A search of crystals of space group P2_1 for a specified minimum optical phonon frequency

The task was to identify which of 12 crystals of space group P2_1 has a minimum optical phonon frequency of 26 cm⁻¹ within 5 cm⁻¹. The minimum optical phonon frequency was computed successively for individual candidates with PET-OMat-S in UPET 0.3.1.

As a starting point, the table below lists the volume per atom of each candidate as obtained in earlier calculations.

| candidate | volume per atom (Å³) |
|---|---|
| FeWSn2 | 18.168 |
| GaFe2P | 11.767 |
| VMnSi2 | 12.441 |
| Pt2Sb2PCl | 21.240 |
| CsBiP2Se6 | 32.169 |
| LiAgSe | 19.228 |
| CoPdSi2 | 12.584 |
| MnAlFeAs | 13.069 |
| FeCoSiGe | 11.733 |
| FeMoSi2 | 12.947 |
| GaFe2N | 11.031 |
| CoAsP | 14.418 |

Earlier results establish a tendency within crystals of space group P2_1: those with a larger volume per atom mostly have a lower minimum optical phonon frequency. The candidates were chosen with this in mind.

The first candidate, CoAsP, gives a minimum optical phonon frequency of 116 cm⁻¹. With the value above the target, the search moved to LiAgSe, a crystal with a larger volume per atom (19.228 Å³), which gives 20 cm⁻¹. Linear estimation from the two most recent results points to a volume per atom of about 18.927 Å³. Among the remaining crystals, FeWSn2, with 18.168 Å³, is closest and gave 21 cm⁻¹. The result lies within the tolerance, and this crystal is therefore the one sought.